Target band gap among crystals of two elements

The question here is which of 9 crystals of two elements has a band gap of 1.547 eV, to within 0.100 eV. We calculate the band gap for one candidate at a time with TASK in GPAW 26.7.0. The crystal structures were relaxed beforehand with PBE. For every candidate, the mean atomic mass is known in advance and is listed below.

```
candidate           mean atomic mass (u)
CoSi (P2_13)                          44
AlN (zinc blende)                     20
SnO2 (I4_1/amd)                       50
InP (wurtzite)                        73
SiC (P6_3mc)                          20
InN (zinc blende)                     64
TiO2 (P4_2/nmc)                       27
InAs (zinc blende)                    95
HgTe (zinc blende)                   164
```

Previous results for crystals of two elements point to a trend: a higher mean atomic mass mostly comes with a smaller band gap. The search follows this trend.

1. A first calculation, for InN, yields a band gap of 0.158 eV.
2. Since the value is too low, a crystal with a lower mean atomic mass comes next. That is TiO2, at 27 u, and it yields 3.254 eV.
3. Too high, then, so we look for a higher mean atomic mass and pick SnO2 (50 u). The result is 2.883 eV.

Across three runs, nothing turned up. The results and the search rule together point to a mean atomic mass somewhere between 50 u and 64 u, and no remaining candidate has a value there. Of those calculated, SnO2 came closest, with 2.883 eV.